Calculations with PBEsol in SIESTA are used to find out at which biaxial strain in the (11-20) plane the mean nearest-neighbour distance of GaInAsN (P3m1) equals 2.149 Å, within 0.001 Å. Only the following settings are available for runs: -1, -0.5, 0, +0.5 and +1 %.

A first calculation at +1 % yields 2.154 Å. At this stage the value is too high. Physics helps with the next step: stretching a crystal usually moves its atoms apart. We therefore choose +0.5 %, which gives 2.151 Å. Drawing a straight line through the last two results, we expect the target near +0.17 %. We run at 0 %, the closest setting available, and obtain 2.148 Å. This result is close enough to the target of 2.149 Å, and we stop here after three runs.

The table below lists every run described above, in the order in which it was carried out.

| strain (%) | mean nearest-neighbour distance (Å) |
|---|---|
| 1 | 2.154 |
| 0.5 | 2.151 |
| 0 | 2.148 |